A crystal with a Debye temperature of 366.6 K within 10.0 K is sought among 14 crystals of space group Pmn2_1. The calculations, performed one candidate at a time, employ SevenNet-l3i5 in SevenNet.

For each candidate, the mean nearest-neighbour distance has been determined in earlier calculations. These values are collected below.

| candidate | mean nearest-neighbour distance (Å) |
|---|---|
| TiSiO4 | 1.8343 |
| LuTaO4 | 1.9417 |
| ZnNiB | 2.0943 |
| SrIr2PbO6 | 2.1307 |
| LaAlNiSb | 2.6857 |
| ZrNbO4 | 2.0594 |
| MnFeCo2P2 | 2.2190 |
| InCuAgSn | 2.7254 |
| Ni2SiGe | 2.3284 |
| Ti2NiPtSi2 | 2.4528 |
| Cu2HgSiTe4 | 2.6094 |
| SrRu2PbO6 | 2.1157 |
| Ca2Zr2SO5 | 2.1989 |
| Mg2GaAgS4 | 2.3724 |

Earlier results for crystals of space group Pmn2_1 show that those with a larger mean nearest-neighbour distance mostly have a lower Debye temperature. This tendency guides the choice of candidates. We begin with ZnNiB, for which the Debye temperature comes out as 411.8 K. The value lies above the target. The next candidate, SrIr2PbO6, has a larger mean nearest-neighbour distance of 2.1307 Å and gives 328.9 K. With the result too low, SrRu2PbO6 is selected for its smaller mean nearest-neighbour distance (2.1157 Å). Its calculated value is 371.4 K. Its result meets the target of 366.6 K, so this is the crystal that was looked for.